## Finding the pressure that gives GaAs (zinc blende) a target lattice parameter a

We ask at which pressure the lattice parameter a of GaAs (zinc blende) reaches 5.57 Å, within 0.01 Å. We answer this with GFN1-xTB calculations in tblite 0.8.0. Calculations are available only at 0, 2, 4, 6 and 8 GPa.

Our first run uses 4 GPa and returns 5.66 Å.

The result to date is too high. The next step follows from the fact that pressure usually shortens the lattice parameters. Setting 8 GPa gives 5.57 Å. It matches 5.57 Å within the tolerance. The search ends after two runs.